I wanted one of 12 crystals of three elements with a formation energy of -1.02 eV/atom, within 0.09 eV/atom. The candidates were calculated one by one with PBEsol in the unnamed plane-wave code.

Known mean atomic mass for all candidates:

| candidate | structure | mean atomic mass (u) |
|---|---|---|
| MgCr2O4 | I4_1/amd | 27.47 |
| HfTa3Se8 | Pmmm | 112.76 |
| InFeO3 | R32 | 43.73 |
| Zr3TiO8 | Pm-3m | 37.46 |
| Fe4CoPt5 | P4/mmm | 125.77 |
| Al2Ga3P5 | R3m | 41.80 |
| InNi2Cu | I4/mmm | 73.94 |
| MgGeBi2 | I-42d | 128.72 |
| K2SeBr6 | Fm-3m | 70.73 |
| Zr3Hf2N5 | C2/m | 70.07 |
| TiCr2S4 | C2/m | 40.01 |
| GeSn3Pb4 | Cm | 157.19 |

Among crystals of three elements, the earlier data show mean atomic mass and formation energy mostly rising together: a higher mean atomic mass usually means a higher formation energy. The choice of candidates follows that.

The first calculation is for InNi2Cu. It gives -0.09 eV/atom. That's too high, so next is a crystal with a lower mean atomic mass: Zr3TiO8, at 37.46 u. It gives -3.30 eV/atom. Going by a straight line through the last two results, the target sits at roughly 63.37 u in mean atomic mass. Next is Zr3Hf2N5 (70.07 u), the closest match left, at -1.92 eV/atom. That's below the target. Next is K2SeBr6, whose mean atomic mass is higher at 70.73 u, and it gives -1.06 eV/atom. This one meets the target of -1.02 eV/atom, so the search ends here after four runs.